### Target change in volume per atom within point defects in crystals that contain indium

The question is which of 15 point defects in crystals that contain indium reaches a change in volume per atom of -0.44 %, within 0.10 %. Candidates are calculated one after another using GFN1-xTB in tblite. From earlier calculations, distance to the site's neighbours for each candidate is as follows.

<table>
<tr><th>candidate</th><th>crystal structure</th><th>defect</th><th>mean distance to neighbours (Å)</th></tr>
<tr><td>AlGaInAs3</td><td>P3m1</td><td>Pb-doped, cell of 24 atoms</td><td>2.755</td></tr>
<tr><td>AlIn6As2P5</td><td>R3m</td><td>5.56% Si</td><td>2.268</td></tr>
<tr><td>Al2GaIn4P7</td><td>R3m</td><td>25% Zn</td><td>2.569</td></tr>
<tr><td>In4SbAs3</td><td>P-43m</td><td>Te-doped, cell of 32 atoms</td><td>2.854</td></tr>
<tr><td>AlIn2P3</td><td>P3m1</td><td>S-doped, cell of 24 atoms</td><td>2.557</td></tr>
<tr><td>Ga5InP6</td><td>P3m1</td><td>6.67% Zn</td><td>2.546</td></tr>
<tr><td>AlGa2In2P5</td><td>I-4m2</td><td>As-doped, cell of 50 atoms</td><td>2.615</td></tr>
<tr><td>Ga2InP3</td><td>Cm</td><td>25% Mg, −3.6% biaxial strain in the (11-20) plane</td><td>2.404</td></tr>
<tr><td>GaInAsP</td><td>R3m</td><td>O-doped, cell of 32 atoms</td><td>2.300</td></tr>
<tr><td>Ga3InP4</td><td>R3m</td><td>Sb-doped, cell of 32 atoms</td><td>2.608</td></tr>
<tr><td>Ga3InAs2P2</td><td>R3m</td><td>Se-doped, cell of 32 atoms</td><td>2.594</td></tr>
<tr><td>GaIn5As3P3</td><td>P3m1</td><td>Sn-doped, cell of 48 atoms</td><td>2.541</td></tr>
<tr><td>Al4In3As3P4</td><td>R3m</td><td>Se-doped, cell of 42 atoms</td><td>2.485</td></tr>
<tr><td>Ga5In2As2P5</td><td>R3m</td><td>S-doped, cell of 42 atoms</td><td>2.489</td></tr>
<tr><td>In5AsP4</td><td>R3m</td><td>8.33% Sn</td><td>2.768</td></tr>
</table>

Earlier results for point defects in crystals that contain indium show that those with a larger distance to the site's neighbours mostly have a larger change in volume per atom. This guides the choice. First candidate: As-doped AlGa2In2P5, with a change in volume per atom of 0.16 %. The value lies above the target. A smaller distance to the site's neighbours is called for, and Sn-doped GaIn5As3P3, at 2.541 Å, gives -0.32 %. That is too high, so the next candidate should have a smaller distance to the site's neighbours: S-doped Ga5In2As2P5, with 2.489 Å, which gives 0.72 %. For S-doped Ga5In2As2P5 the value moved away from the target, against the rule of thumb. The distance to the site's neighbours alone does not decide, and the search continues. Since the value is too high, O-doped GaInAsP is tried next for its smaller distance to the site's neighbours of 2.300 Å. It gives -2.55 %. A straight line through the last two results puts the target at a distance to the site's neighbours of about 2.422 Å. Of those left, Ga2InP3 with 25% Mg comes nearest (2.404 Å) and gives -0.50 %. This is the crystal sought, and the search ends.